### Which biaxial strain in the (10-10) plane brings Ga2InAs3 (P3m1) to the target volume per atom?

The aim is to find the biaxial strain in the (10-10) plane at which Ga2InAs3 (P3m1) reaches a volume per atom of 24.782 Å³, to within 0.030 Å³. We use GFN1-xTB calculations, run in tblite. Calculations are only available at the following settings: -0.8, 0, +0.8 and +1.6 %.

The starting point is 0 %, with a result of 24.557 Å³. With the value too low at this point, the physics helps: stretching a crystal usually gives it more volume. Following that, the next setting is +0.8 %, which gave 24.775 Å³. This meets the target of 24.782 Å³ within the tolerance, so no further runs are needed.